## Lattice parameter a of Si (diamond) as a function of share of Si replaced by C, and where it meets the target

The question here is at which share of Si replaced by C the lattice parameter a of Si (diamond) reaches 5.488 Å, within 0.090 Å. I answered it with PBEsol calculations in VASP. Keep in mind that we can run it at 0, 62.5, 87.5 and 100 %, and at no other setting.

The first run, at 100 %, gave 3.557 Å. Next comes 87.5 %, with a result of 3.792 Å. The reason for this choice is that the first run, at an end of the available settings, gave a value that was too low, which leaves only one side open.

That step went the right way but not far enough, so the next run was at 62.5 %, further on. It gave 4.181 Å. Since the last step helped but didn't go far enough, I continued to 0 %. The result was 5.436 Å. This result is close enough to 5.488 Å, so no further runs are needed. The search took four runs in total.